### Finding the biaxial strain in the (001) plane that gives InAs (zinc blende) the wanted strain normal to the plane

At which biaxial strain in the (001) plane does the strain normal to the plane of InAs (zinc blende) reach -2.1 %, within 0.2 %? To answer this, we ran r2SCAN+D4 calculations in VASP 6.6.1. The available runs cover -2, -1, +1 and +2 %, and nothing in between or beyond.

At +1 %, the first result is -1.1 %. So far the result is too high. We know that a crystal that is stretched in a plane usually gets thinner across it, so the search moves to +2 %. That run gives -2.2 %. That result is within the tolerance, which ends the search. Between the runs, an interpolated estimate for exactly -2.1 % is about +1.91 %.